Search among crystals that contain selenium for a prescribed effective hole mass

Which of 10 crystals that contain selenium has an effective hole mass of 0.527 mₑ within 0.020 mₑ? To answer this, the effective hole mass was calculated candidate by candidate using GLLB-SC in GPAW. All crystal structures were relaxed beforehand with rVV10.

Values of the minimum direct gap from earlier calculations are collected below for all candidates.

```
candidate,structure,minimum direct gap (eV)
W4Te7Se,Pm,1.1
Sn3Pb3Te3SeS2,Cm,0.8
Ga4TeSe3,P3m1,0.8
Ge2SeS,Pmn2_1,2.0
GeSnBi4Se8,C2/m,0.8
Ge3SnTeSe3,Pm,0.9
Ge2TeSe,Pmc2_1,1.1
SnPb3TeSe3,Pm,0.6
Sc2Ge2Se5,P-3m1,1.4
Mo4Te7Se,Pm,1.1
```

Among crystals that contain selenium, a larger minimum direct gap has mostly gone with a larger effective hole mass in earlier results, and the selection was made accordingly. The search starts with Ga4TeSe3, which gives 0.195 mₑ. This is below the target, so a crystal with a larger minimum direct gap was chosen next: Ge2TeSe, whose minimum direct gap is 1.1 eV. It gives 0.532 mₑ. The result matches the target of 0.527 mₑ within the tolerance, so this is the crystal sought.